There are 15 crystals that contain boron to choose from. We look for one with a formation energy of 0.23 eV/atom, within 0.05 eV/atom, calculating one candidate at a time with PET-OMAD-S in UPET. The volume per atom of each candidate has been calculated before. The table that follows reports these results.

```
candidate      structure  volume per atom (Å³)
ScZrBC2             Cmcm                 11.53
TiB2              P6/mmm                  8.37
W3Mo3B2P2           Amm2                 12.60
VMo2B6              R-3m                  8.33
B12Bi2SbAs3P6         Pm                 13.69
GaAu2Si2B          P-6m2                 16.09
Sc3Al2BN6             Cm                 11.93
B3AsN2             I-4m2                  8.10
WB2             P6_3/mmc                  9.38
Ga2BSbAs2          I-4m2                 21.00
Li4BN2Cl          P4/mmm                 16.77
In2BSb2P            P3m1                 25.49
Y2HfB6              R-3m                 11.06
Nb2MoB6             R-3m                  8.94
Ga3BSbP3            Pmm2                 19.40
```

In earlier results for crystals that contain boron, the volume per atom and the formation energy mostly rise together, so a larger volume per atom points to a higher formation energy. This rule informs the choice.

For Sc3Al2BN6, the first candidate, the calculation yields −1.35 eV/atom. The next candidate, Ga2BSbAs2, has a larger volume per atom of 21.00 Å³, since the last result was too low. It gives 0.06 eV/atom. This is too low, so a crystal with a larger volume per atom comes next. It is In2BSb2P, with a volume per atom of 25.49 Å³, and it gives 0.22 eV/atom. This value is close enough to the target of 0.23 eV/atom. The search among the crystals ends here.